# Screening point defects in crystals that contain chlorine by defect formation energy

Task: which of 15 point defects in crystals that contain chlorine has a defect formation energy of 5.7 eV, within 0.3 eV? We calculate the defect formation energy with r2SCAN in VASP 6.6.1, one candidate at a time. Here is the maximum shift of a host atom for each candidate, taken from earlier calculations.

| candidate | crystal structure | defect | max. shift of a host atom (Å) |
|---|---|---|---|
| Cu3TeS3Cl | R3m | Te vacancy, cell of 31 atoms | 0.54 |
| K2PdCl4 | P4/mmm | Pd vacancy, cell of 27 atoms | 0.17 |
| Cu4I3Cl | P-43m | Cu vacancy, cell of 31 atoms | 0.17 |
| KCl | rock salt | K vacancy, cell of 31 atoms | 0.11 |
| K2BrCl | P4/mmm | Br vacancy, cell of 31 atoms | 0.03 |
| AgCl | rock salt | Cl vacancy, cell of 31 atoms | 0.71 |
| CsCdCl3 | cubic perovskite | Cd vacancy, cell of 39 atoms | 0.16 |
| Ba2TlPCl2 | P-6m2 | Cl-on-P antisite, cell of 24 atoms | 0.66 |
| YClO | P4/nmm | Y vacancy, cell of 23 atoms | 0.15 |
| KNaCl2 | P4/mmm | Cl vacancy (next to 4 K and 2 Na), cell of 31 atoms | 0.16 |
| SbTeCl | – | Sb vacancy, sheet, cell of 35 atoms | 0.93 |
| LuYCl6 | P-6 | Cl vacancy (next to 8 Cl, 2 Lu and 1 Y), cell of 23 atoms | 0.36 |
| Cs2ReCl6 | Fm-3m | Cs vacancy, cell of 35 atoms | 0.03 |
| Li6BrClO2 | P4/mmm | Br-on-Cl antisite, cell of 40 atoms | 0.04 |
| KFeCl4 | P2_1/c | O interstitial, cell of 25 atoms | 0.76 |

Which candidate comes next? For point defects in crystals that contain chlorine, earlier results help. A larger maximum shift of a host atom there mostly means a lower defect formation energy.

We start with the Cl vacancy in KNaCl2. Its defect formation energy comes out as 4.8 eV.

Too low. We move to a smaller maximum shift of a host atom and choose the K vacancy in KCl, whose maximum shift of a host atom is 0.11 Å. The result is 5.9 eV.

This matches the target of 5.7 eV. The search ends here.